This search looks for the pressure at which the static permittivity of GaN (wurtzite) hits 10.09 to within 0.04, using PBE as implemented in VASP. Only 0, 3, 6 and 9 GPa are available as settings for a run.

The first run, at 3 GPa, gives 10.60.

We are above the target and do not yet know which way to move. So the next run is at 6 GPa, which gives 10.33.

Drawing a straight line through the last two points puts the target near 8.7 GPa. So we go to 9 GPa, which gives 10.09.

That meets the target of 10.09 within the tolerance, so no further runs are needed.

The table below collects every run mentioned so far, kept in the order it was carried out.

| pressure (GPa) | static relative permittivity |
|---|---|
| 3 | 10.60 |
| 6 | 10.33 |
| 9 | 10.09 |